Locating the biaxial strain in the (001) plane at which Fe2Ni3Pt3 (P-4m2) reaches a set density

Question: at which biaxial strain in the (001) plane does the density of Fe2Ni3Pt3 (P-4m2) reach 14.68 g/cm³, within 0.02 g/cm³? We answer it with calculations using PBEsol in VASP. The available settings are -3, -2, -1 and 0 %. There are no runs at any other setting.

First run, at 0 %: 14.41 g/cm³. We know that stretching a crystal usually lowers its density. With the current value too low, that points to -1 %, and the run there gives 14.54 g/cm³. On a straight line through the last two results, the target sits at about -2.1 %. At -2 %, the nearest setting, we get 14.67 g/cm³. This lies within the tolerance of the target, and the search is done.